# Biaxial strain in the (001) plane needed for a chosen mean nearest-neighbour distance in InBP2 (P-4m2)

Goal: find the biaxial strain in the (001) plane that gives InBP2 (P-4m2) a mean nearest-neighbour distance of 2.200 Å, to within 0.002 Å. Each run is a PBE calculation in Quantum ESPRESSO 7.5. The available settings are 0, +1, +2 and +3 %. No other settings can be run.

The first run, at +2 %, gives 2.210 Å. The current value is too high, and stretching a crystal usually moves its atoms apart. We therefore try 0 % and get 2.188 Å. From the last two runs, a straight line hits the target at roughly +1.1 %. At +1 %, the closest setting, the result is 2.199 Å. That is close enough to 2.200 Å. The search stops after three runs.